### Longitudinal speed of sound among crystals of space group C2 that contain germanium

The question here is which of 13 crystals of space group C2 that contain germanium reaches a longitudinal speed of sound of 6.830 km/s, give or take 0.100 km/s. We calculated the longitudinal speed of sound one candidate at a time, using PET-OMat-S in UPET.

For every candidate the mean atomic mass is already known, and we list it here.

| candidate | mean atomic mass (u) |
|---|---|
| ZrTi2TaSi6Ge2 | 57 |
| Si3GeO8 | 24 |
| Ta3SiGe5 | 104 |
| MgHg3Ge2Se8 | 100 |
| Hf2Si3Ge | 86 |
| TiTaSi3Ge | 64 |
| TaWSi2Ge2 | 94 |
| Zn2Ge2Sb3P | 84 |
| Ti4AlSi4Ge3 | 46 |
| Si5Ge7 | 54 |
| ZrTi2VSi6Ge2 | 46 |
| Ta3Si5Ge | 84 |
| ZrTi2NbSi6Ge2 | 49 |

For crystals of space group C2 that contain germanium, a higher mean atomic mass usually goes along with a lower longitudinal speed of sound, based on earlier results. This helped us choose the next candidate.

The first candidate is MgHg3Ge2Se8, and its longitudinal speed of sound comes out as 2.819 km/s. That falls short of the target. Moving to a lower mean atomic mass, we tried Ti4AlSi4Ge3 at 46 u, which gives 6.813 km/s. This crystal fits the target of 6.830 km/s, and the search ends after two runs.